### Finding a target shear modulus among crystals that contain zirconium

We look for a crystal with a shear modulus of 15 GPa within 3 GPa among 10 crystals that contain zirconium. Each candidate gets its own SevenNet-0 calculation in SevenNet. We start from the volume per atom of the candidates, which earlier calculations provide and the following table shows.

```
candidate    structure  volume per atom (Å³)
ZrHf2NbO8          R3m                  10.9
Sr2ZrRuO6       P4/mmm                  13.8
Zr2HfSi3O12         P2                  16.5
ZrHfRe2Si2       P-62m                  16.1
BaSrZrNbO6        Pmmm                  14.5
YZrHf2            Pmm2                  24.6
ZrHfGe2O8         C2/m                  11.7
Sr2ZrHfO6         C2/m                  14.1
ZrTi2NbO8          P-1                  11.8
Zr3Tl            Pm-3n                  23.0
```

To choose candidates, we use a trend from earlier results: among crystals that contain zirconium, a larger volume per atom mostly comes with a lower shear modulus.

We start with BaSrZrNbO6, which gives 58 GPa.

The value lies above the target, so the next candidate has a larger volume per atom: Zr3Tl at 23.0 Å³, giving 14 GPa.

That matches the target 15 GPa within the tolerance, and the search stops at this crystal after two runs.